At what share of Zr replaced by Hf does the transverse speed of sound of ZrN (rock salt) reach 4.734 km/s, within 0.060 km/s? Calculations with r2SCAN in VASP 6.6.1 answer this. Calculations can be run at 0, 25, 50, 75 and 100 % and at no other settings.

Starting at 25 % gives a value of 4.288 km/s. The value is below the target. A second run at 75 % is needed to find the direction. It gives 3.718 km/s. The value moved away from the target. The search turns to 0 %, on the other side. The result is 4.695 km/s. This is within the tolerance of the target. The search ends.